Target: a maximum atomic spin moment of 0.762 μB, within 0.100 μB. Candidates: 14 crystals of space group R-3m. Each is calculated in turn with PW91 in FLEUR. The crystal structures were relaxed beforehand with PBEsol.

Below is the density of states near the Fermi level for each candidate, as found in earlier calculations.

```
candidate	DOS within 0.2 eV of the Fermi level (states/eV per atom)
Fe2NiPt	0.874
Fe3Mo3Sn2	0.778
Fe2NiRu	1.167
NiPt	1.402
ErTlSe2	3.901
Ni3Pd	1.562
Mn3ZnO4	0.419
Fe2NiCu	0.848
In2Fe3Mo3	0.975
CoCu5	0.965
FeCo2Ni4	1.077
FePd	0.826
Mn3CuO4	0.481
FeCu	0.885
```

Earlier results for crystals of space group R-3m suggest that a higher density of states near the Fermi level usually comes with a smaller maximum atomic spin moment. The search uses this. Starting with In2Fe3Mo3 gives 2.081 μB. That is too high, so the next candidate has a higher density of states near the Fermi level: Ni3Pd, at 1.562 states/eV per atom. It gives 0.731 μB. The result lies within the tolerance, so this is the crystal being sought.